The question was at which biaxial strain in the (0001) plane the minimum direct gap of BiFeO3 (R3c) would be 2.29 eV, with a tolerance of 0.01 eV. It was answered by runs with mBJ in VASP 6.6.1. The crystal structures had been relaxed beforehand with PBEsol. Only the settings 0, +1.2, +2.4 and +3.6 % were open to calculation.

Starting at 0 %, the calculation returned 2.42 eV. At the outermost setting, the first run had returned a value above the target. The search continued on the one remaining side with +2.4 %, which gave 2.30 eV. With this value inside the tolerance, the search was complete after two runs.